Which of 8 crystals that contain gallium has a band gap of 1.625 eV, within 0.040 eV? Runs with PBE0-1/3 in VASP test one candidate at a time. These calculations start from structures relaxed with another method, r2SCAN.

The mean atomic mass is already known for each candidate:

| candidate | mean atomic mass (u) |
|---|---|
| GaAgHg2SeS3 (Cm) | 94.2 |
| GaAgHg2Se2S2 (Fmm2) | 100.1 |
| Ga2InSb2As (I-4m2) | 95.5 |
| GaAgHg2Se4 (I-42m) | 111.8 |
| Ga7As3P4 (R3m) | 59.8 |
| Ga2InAsP2 (I-4m2) | 65.2 |
| GaAgHg2S4 (I-42m) | 88.4 |
| GaAgHg2Se3S (Cm) | 106.0 |

Among crystals that contain gallium, a higher mean atomic mass mostly goes with a smaller band gap, according to earlier results. We use this to choose the next candidate.

GaAgHg2S4 is calculated first. The band gap is 2.395 eV. This is too high. The next choice is GaAgHg2Se4, whose mean atomic mass is higher, at 111.8 u. It gives 1.652 eV. It meets the target of 1.625 eV within the tolerance. The search stops after two runs.